Search among crystals that contain tungsten for a given formation energy

Among 10 crystals that contain tungsten, the search looks for a formation energy of -2.50 eV/atom, within 0.10 eV/atom. Each candidate is calculated in turn with PBEsol in Quantum ESPRESSO. For each candidate, the volume per atom from earlier calculations is as follows.

\begin{tabular}{lrr}
\hline
candidate & structure & volume per atom (Å³) \\
\hline
Ba2MnWO6 & Fm-3m & 13.6 \\
TaWGe & P3m1 & 16.9 \\
Al5PtW2 & P4/mmm & 15.0 \\
TiTa2CrW2 & C2/m & 15.9 \\
ZnCdW2O8 & P2 & 11.7 \\
HfWO4 & P4/mmm & 10.1 \\
Nb2W3 & Fmmm & 16.3 \\
ZrW3C4 & R-3m & 10.8 \\
TaRuWMo & F-43m & 15.4 \\
WPb2 & P6\_222 & 21.6 \\
\hline
\end{tabular}

Earlier results show a pattern for crystals that contain tungsten. Those with a larger volume per atom mostly also have a higher formation energy, which guides the next pick.

1. First: ZrW3C4, with a formation energy of -0.13 eV/atom.
2. Too high, so next is HfWO4, with its smaller volume per atom (10.1 Å³). It comes out at -2.51 eV/atom.

This is the crystal that was sought, and the search ends.